Suppose we need a crystal with an effective electron mass of 0.427 mₑ, within 0.030 mₑ, and we have 11 crystals of three elements to choose from. The effective electron mass is calculated with PBE in SIESTA, one candidate at a time.

For each candidate we also know the band gap from previous calculations. These values are collected in the following table.

| candidate | band gap (eV) |
|---|---|
| RbBF4 (P4/mbm) | 6.171 |
| Ga3InP4 (Pm) | 0.875 |
| HgSiO3 (C2/m) | 0.464 |
| Rb2Sn2O3 (R-3m) | 1.302 |
| CsCaF3 (cubic perovskite) | 6.925 |
| PH4F (P6_3mc) | 5.725 |
| Zr3Hf2O10 (I4/mmm) | 3.307 |
| La5LuO9 (P3m1) | 3.699 |
| CsKCl2 (Cmcm) | 4.566 |
| ZrHfO4 (I-4m2) | 3.955 |
| Zn4CdS5 (R3m) | 1.723 |

We can let earlier results guide the search. Among crystals of three elements, those with a larger band gap have mostly also shown a larger effective electron mass. Our first choice is PH4F. Its effective electron mass turns out to be 0.510 mₑ. Since the result is too high, the next candidate should have a smaller band gap. CsKCl2, at 4.566 eV, gives 0.431 mₑ. That is close enough to 0.427 mₑ, which makes this crystal the one we wanted. We needed two runs to find it.